### The elastic constant C12 of SiSn (P-6m2) as a function of biaxial strain in the (0001) plane, and where it meets the target

For SiSn (P-6m2), we look for the biaxial strain in the (0001) plane that brings the elastic constant C12 to 53 GPa, allowing a tolerance of 1 GPa. Each run is a calculation with PBEsol in Quantum ESPRESSO 7.5. The calculations are limited to a fixed set of settings, namely -2.4, -1.6, -0.8 and 0 %, and no values in between are available.

Starting at 0 %, we find 38 GPa. The first run used a setting at one end of the available range, and its value came out too low. Only settings on one side remain, so the next run uses -0.8 %. It gives 42 GPa. The straight line through the two most recent results crosses the target close to -3.00 %. So we run at -2.4 %, the nearest setting, and get 53 GPa. This is within the tolerance, and the search is complete after three runs.